## Setting the in-plane stress of Co7Ni (Pmm2) through the choice of biaxial strain in the (001) plane

For Co7Ni (Pmm2), which biaxial strain in the (001) plane brings the in-plane stress to 4.741 GPa, within 0.500 GPa? Each trial is an MEAM calculation in LAMMPS. The available settings are -1.5, -0.75, +0.75 and +1.5 %. There are no runs at any other setting.

The first calculation, at -0.75 %, yields -2.683 GPa.

We know that more stretching needs more tensile stress. With the current value too low, that points to +1.5 %, and the run there gives 4.945 GPa.

Inside the tolerance. The search finishes after two runs.

If we interpolate between runs, the value 4.741 GPa falls at about +1.440 %.